Calculations with PBE in GPAW 26.7.0 were used to find the thickness of a film with (10-10) faces that brought the minimum direct gap of ZnO (wurtzite) to 1.042 eV, within 0.020 eV. Runs were possible only at 5.7, 8.5, 11.4 and 14.2 Å.

A first calculation at 11.4 Å gave 0.910 eV.

Since the value was too low and one run gave no direction, the next run was placed at 14.2 Å. Result: 0.836 eV.

The change went away from the target. Reversed to 8.5 Å, which gave 1.033 eV.

The result lay within the tolerance, so the search stopped there.